Which of 14 crystals that contain germanium has a volume per atom of 9.873 Å³, within a tolerance of 0.700 Å³? To answer this, the volume per atom is computed for each candidate in turn with MS2 in VASP 6.6.1.

The table below gives the mean atomic mass, known in advance, for every candidate.

```
candidate                   mean atomic mass (u)
Ni2SiGe (Pmm2)                                55
SiGe2Pb (R3m)                                 95
GeSn (zinc blende)                            96
Si5GeSnC5 (R3)                                33
SiGe5Sn2 (P3m1)                               79
V3Ge (Pm-3n)                                  56
Cs2PtGe2 (P-3m1)                             121
Ge3N4 (P6_3/m)                                39
Si2GeO6 (C2)                                  25
CsGeCl3 (cubic perovskite)                    62
Ge4SnPb4C (R3m)                              125
Li2MoGeO6 (R-3)                               28
NbWSiGe (Pmm2)                                94
GeSn2 (fluorite)                             103
```

Prior results for crystals that contain germanium suggest that the volume per atom is mostly larger where the mean atomic mass is higher, and the search makes use of this relation.

Starting with Ge3N4, the calculated volume per atom amounts to 12.686 Å³. As the result is too high, Li2MoGeO6 is chosen next, its mean atomic mass of 28 u being lower. It produces 9.523 Å³. The value lies within the tolerance of the target, and the crystal sought has been identified after two runs.